## Which of the films that contain hafnium has the ionisation energy we are after

Among 9 films that contain hafnium, I looked for one with an ionisation energy of 4.72 eV, within 0.10 eV, calculating one at a time with LDA in SIESTA 5.4.2. Earlier calculations already give the band gap of every candidate, listed below.

```
candidate	crystal structure	film	band gap (eV)
ZrHfO4(100)	Pmmn	7.1 Å	3.40
HfO2(010)	P2_1/c	10.4 Å	2.19
HfSO(001)	P2_13	8.4 Å	2.00
Hf2Sn3O10(110)	–	7 Å, Hf at the surface	1.62
HfTiO4(100)	I-4m2	7.8 Å	3.00
Hf3V2O10(001)	–	8 Å, V at the surface	0.36
HfWO4(100)	P4/nmm	3.5 Å	0.23
ZrHf3O8(010)	Cmmm	10.4 Å	2.72
HfSiO4(110)	I4_1/amd	4.7 Å	4.01
```

For films that contain hafnium, previous results suggest that the band gap and the ionisation energy mostly rise together. Candidates with a larger band gap should therefore have a higher ionisation energy, and I chose on that basis.

The first candidate was HfSO(001), and its ionisation energy came out as 5.17 eV. That is too high, so the next candidate needed a smaller band gap: Hf2Sn3O10(110), with 1.62 eV. It gave 6.19 eV. Against the rule of thumb, Hf2Sn3O10(110) took the result further from the target, which shows that the band gap isn't all that matters. Since the result was too high, I moved to a crystal with a smaller band gap, Hf3V2O10(001) (0.36 eV), and got 4.76 eV. This one fits, and the search ended after three runs.